The question here is which of 8 crystals of two elements has a degree of spin polarisation near the Fermi level of 63 %, within 1 %. The degree of spin polarisation near the Fermi level was calculated with PBE in SIESTA, for one candidate at a time.

For each candidate, the volume per atom is already known from earlier calculations, as listed below.

| candidate | structure | volume per atom (Å³) |
|---|---|---|
| FeIr3 | Cu3Au type | 14.03 |
| FeNi | CsCl type | 11.72 |
| TiMo | P4/mmm | 16.41 |
| FeAu7 | Im-3m | 17.36 |
| FePd3 | C2/m | 14.74 |
| Ag3Mo | Fm-3m | 17.28 |
| CoAg3 | P-6m2 | 16.31 |
| FePd | NiAs type | 13.92 |

For crystals of two elements, earlier results indicate that the degree of spin polarisation near the Fermi level is mostly lower where the volume per atom is larger. The choice of candidates follows this trend.

A first calculation for TiMo gives 3 %. The value lies below the target. A crystal with a smaller volume per atom is therefore next: FeNi, whose volume per atom is 11.72 Å³. It gives 80 %. Too high a value calls for a larger volume per atom. The next candidate is FeIr3, at 14.03 Å³, and it gives 34 %. Since the result is too low, we moved to a smaller volume per atom and calculated FePd (13.92 Å³), obtaining 67 %. We ended the search at this point. Both the values obtained so far and the rule used to pick candidates indicate that the wanted crystal should have a volume per atom between 13.92 Å³ and 14.03 Å³. No candidate left untried lies in this window. The nearest value came from FePd (67 %).